For TiO2 (I4_1/amd), the pressure is to be found at which the lattice parameter c equals 9.39 Å within 0.01 Å. To this end, a series of calculations is performed in VASP with PBEsol. Runs were possible at 0, 1.5, 3 and 4.5 GPa only, and the discussion below is confined to these settings.

The search begins at 3 GPa, where the result is 9.45 Å.

At 4.5 GPa, the calculation gives 9.39 Å. This setting was selected because the preceding value was too high and because pressure usually shortens the lattice parameters.

At 4.5 GPa, the calculation gives 9.39 Å, which satisfies the target of 9.39 Å. In total, two runs were required.